Calculations with PET-OMAD-S in UPET 0.3.1 are made, candidate by candidate, to find which of 11 elemental crystals reaches a linear thermal expansion coefficient at 300 K of 12.6 ×10⁻⁶/K within 1.0 ×10⁻⁶/K.

The bulk modulus of each candidate is known from earlier calculations and is listed below.

\begin{tabular}{lrr}
\hline
candidate & structure & bulk modulus (GPa) \\
\hline
Sr & bcc & 12 \\
Ir & hcp & 361 \\
Sb & R-3m & 38 \\
Au & P6\_3/mmc & 162 \\
In & Cmce & 39 \\
P & R-3m & 71 \\
Cr & bcc & 247 \\
Rh & R-3m & 287 \\
Li & bcc & 13 \\
W & bcc & 295 \\
Rh & fcc & 275 \\
\hline
\end{tabular}

Among elemental crystals, a higher bulk modulus has mostly gone with a smaller linear thermal expansion coefficient at 300 K in earlier results. The choice of candidate is guided by this.

The search starts with Rh (R-3m), which gives 7.7 ×10⁻⁶/K. As the last value lies below the target, Cr, with a lower bulk modulus of 247 GPa, follows. It yields 8.6 ×10⁻⁶/K. From a straight line through the two most recent points, a bulk modulus of about 69 GPa is expected to meet the target. Among those left, P (71 GPa) is nearest, and its result is 17.8 ×10⁻⁶/K. A linear estimate from the last two results places the target at a bulk modulus near 170 GPa. The closest remaining candidate is Au, at 162 GPa, which yields 16.3 ×10⁻⁶/K. The search is closed without a match. A bulk modulus between 162 GPa and 247 GPa is called for by the results and the search rule, but none of the untried candidates lies in that interval. The nearest value was found for Au (16.3 ×10⁻⁶/K).